Using the unnamed code at the PBEsol level, we calculate the maximum zone-centre phonon frequency without LO shift of 11 crystals that contain indium one at a time until a value of 406 cm⁻¹, within 20 cm⁻¹, is found.

The table below gives the mean nearest-neighbour distance of each candidate, taken from previous calculations.

```
candidate            mean nearest-neighbour distance (Å)
InCu2Sb (P-6m2)                                    2.580
AlGa3In2N6 (P31m)                                  1.950
Al2In4As5P (P3m1)                                  2.519
InGe (I-4m2)                                       2.819
NaLiIn2Se4 (C222_1)                                2.596
In2CuAsTe2 (I-4m2)                                 2.598
Li2YInO4 (I-4m2)                                   2.195
KInTe2 (I4/mcm)                                    3.026
Ga2In2SbAs3 (Pm)                                   2.523
Mn3In2Re3C2 (Pmmm)                                 2.158
InAu2Sb (P-6m2)                                    2.802
```

Previous results for crystals that contain indium reveal an inverse correlation: those with a larger mean nearest-neighbour distance mostly exhibit a lower maximum zone-centre phonon frequency without LO shift. This informs the order of evaluation.

For the first candidate, Li2YInO4, the calculated maximum zone-centre phonon frequency without LO shift is 517 cm⁻¹.

As this exceeds the target, a crystal with a larger mean nearest-neighbour distance is chosen next: Al2In4As5P, with 2.519 Å, which gives 417 cm⁻¹.

This crystal therefore meets the criterion of 406 cm⁻¹, and the search concludes after two runs.